The pressure at which the lattice parameter c of LaAlO3 (R-3c) reaches 12.8781 Å, within 0.0100 Å, is sought here by calculations with PBEsol in VASP 6.6.1. The settings considered here are restricted to 0, 3, 6, 9 and 12 GPa.

An initial run is made at 12 GPa and results in 12.8250 Å. It is known that pressure usually shortens the lattice parameters. With the current value too low, the calculation was therefore repeated at 9 GPa, which yielded 12.8747 Å. This lies within the tolerance, and the search was concluded after two runs.